The aim is to find which of 16 crystals that contain nickel has a maximum atomic spin moment of 3.507 μB, within 0.100 μB. The maximum atomic spin moment is calculated with AM05 in VASP, one candidate at a time. Before these calculations, all structures were relaxed with PBE. Previous calculations supply the density of states near the Fermi level of all candidates, as shown in the table below.

| candidate | structure | DOS within 0.2 eV of the Fermi level (states/eV per atom) |
|---|---|---|
| MnFeNi2 | C2/m | 1.565 |
| NiPdRu | Fmm2 | 1.746 |
| Ni3Pd | P4/mmm | 1.817 |
| NiAgRu | Fmm2 | 1.588 |
| Fe4CoNi2 | R-3m | 1.239 |
| CoNi3O4 | Cmmm | 1.418 |
| MnInNi2 | Heusler | 0.691 |
| Fe4Ni2Pt | R-3m | 1.188 |
| Fe5NiRh4 | P4/m | 1.188 |
| MnGaNi2 | I4/mmm | 0.519 |
| CoNiPt2 | Pmmm | 1.206 |
| MnFe2Co2Ni | P4/mmm | 0.954 |
| NiBiSO2 | P4mm | 0.692 |
| Co2Ni3Cu2 | R3m | 1.066 |
| Ni2Pd | Immm | 1.748 |
| MnNiO2 | I4_1/amd | 0.671 |

In earlier results for crystals that contain nickel, candidates with a higher density of states near the Fermi level have mostly had a smaller maximum atomic spin moment. This is used here to narrow the choice. Starting with MnNiO2, we obtain 4.127 μB. As the result exceeds the target, we turn to a crystal with a higher density of states near the Fermi level, namely NiBiSO2 (0.692 states/eV per atom), which yields 0.000 μB. Since the last result is too low, MnInNi2 is chosen next for its lower density of states near the Fermi level of 0.691 states/eV per atom. The calculation gives 3.550 μB. The result falls within the tolerance, so this crystal is the one sought, found after three runs.